**Going through films that contain yttrium for one with the wanted ionisation energy**

We want a crystal with an ionisation energy of 4.369 eV, within 0.100 eV, from a list of 10 films that contain yttrium. Method: PBEsol, program: Quantum ESPRESSO, one candidate per run.

For a start, here is the band gap of each candidate from earlier calculations.

```
candidate,crystal structure,film,band gap (eV)
LaYS3(11-20),P3m1,6.7 Å,2.00
Y3AlN4(11-20),R-3m,6.7 Å,1.12
YCrO3(100),Pnma,5.5 Å,0.40
Y2Al3Ga5N10(11-20),–,"8 Å, Y at the surface",1.75
YOF(100),P4/nmm,5.7 Å,3.39
Y2O3(100),C2/m,18.2 Å,3.66
YScInN3(010),Imm2,4.7 Å,1.46
Y2ScAlO6(11-20),–,"8 Å, O at the surface",3.70
YNbO4(100),P2_1,5.1 Å,2.75
YScN2(010),C2/m,9.9 Å,0.57
```

Among films that contain yttrium, a larger band gap mostly goes with a higher ionisation energy in earlier results. We use that to guide the choice.

First candidate: Y2Al3Ga5N10(11-20), with an ionisation energy of 3.744 eV.

That falls short. Trying a larger band gap with YNbO4(100) (2.75 eV) gives 6.785 eV.

From a straight line through the last two results, we'd want a band gap near 1.96 eV. LaYS3(11-20) comes nearest (2.00 eV) and gives 4.371 eV.

That settles it: this is the crystal we were looking for.